This section describes a search among 9 crystals of space group Fd-3m for a minimum direct gap of 7.2 eV, with a tolerance of 0.2 eV. Calculations are performed with GLLB-SC in GPAW, one candidate at a time. Relaxed structures from PBEsol served as input for the calculations reported here. The candidates are listed below together with their mean atomic mass, which is known beforehand.

| candidate | mean atomic mass (u) |
|---|---|
| Ge3N4 | 39.13 |
| Cd2Sb2O7 | 52.76 |
| SnO2 | 50.24 |
| Si3N4 | 20.04 |
| GeO2 | 34.88 |
| SiO2 | 20.03 |
| CO2 | 14.67 |
| Zr3N4 | 47.10 |
| Hf3N4 | 84.50 |

The choice of candidates is guided by earlier results for crystals of space group Fd-3m, in which a higher mean atomic mass mostly goes with a smaller minimum direct gap.

The first candidate is SiO2, for which a minimum direct gap of 10.0 eV is obtained. This result is above the target, so a crystal with a higher mean atomic mass is taken next: Zr3N4, whose mean atomic mass is 47.10 u. It gives 2.2 eV. Drawing a straight line through the last two points, the target should sit near a mean atomic mass of 29.75 u. GeO2 is nearest among those left, with 34.88 u, and comes out at 5.5 eV. A lower mean atomic mass is sought in the next candidate because the last result lies below the target. This leads to Si3N4, with 20.04 u, which gives 5.9 eV. The search was ended at this stage. According to the guiding rule and the values computed so far, a mean atomic mass between 20.03 u and 20.04 u would be required. None of the untried candidates has a mean atomic mass in that range. The closest value, 5.9 eV, was obtained for Si3N4.